## Which biaxial strain in the (010) plane brings TaNbAl2O8 (Cm) to the target strain normal to the plane?

Here we search for the biaxial strain in the (010) plane at which the strain normal to the plane of TaNbAl2O8 (Cm) equals -1.6 % to within 0.2 %, using PBE in CP2K. Calculations are only available at the following settings: -2.4, -1.2, +1.2 and +2.4 %.

Our first run is at +1.2 % and gives -0.8 %.

With the value too high at this point, the physics helps: a crystal that is stretched in a plane usually gets thinner across it. Following that, the next setting is +2.4 %, which gave -1.5 %.

This is close enough to the target of -1.6 %, and the search ends after two runs.